## Finding the thickness of a film with (11-20) faces that gives BN (wurtzite) a chosen minimum direct gap

Our question: at what thickness of a film with (11-20) faces does the minimum direct gap of BN (wurtzite) reach 3.96 eV, within 0.05 eV? We answer it with PBEsol calculations in SIESTA 5.4.2. Our choice is limited to 3.8, 5.1, 6.4 and 7.6 Å. Any other setting is outside what we can compute.

The first run is at 7.6 Å. It gives 4.15 eV.

We started at the extreme setting. The value was too high. So we can only move in one direction, and 5.1 Å comes next. It gives 3.82 eV.

Now the target is bracketed. It falls between the values at 5.1 Å and 7.6 Å. We run at 6.4 Å, in between. The result is 3.94 eV.

This is within the tolerance, and the search ends. In total we made three runs.